For LaNi5 (P6/mmm), the pressure giving a lattice parameter c of 3.8901 Å within 0.0050 Å is sought by calculation (PBEsol, VASP). Available settings for the runs: 0, 4, 8 and 16 GPa. No other values can be run.

First run at 16 GPa: 3.8221 Å. With the value too low, 8 GPa is taken next, since pressure usually shortens the lattice parameters. Obtained: 3.8655 Å. The last two runs, joined by a straight line, put the target near 3.5 GPa. At 4 GPa, the nearest setting, the result is 3.8904 Å. That meets the target 3.8901 Å within tolerance. Search stopped after three runs.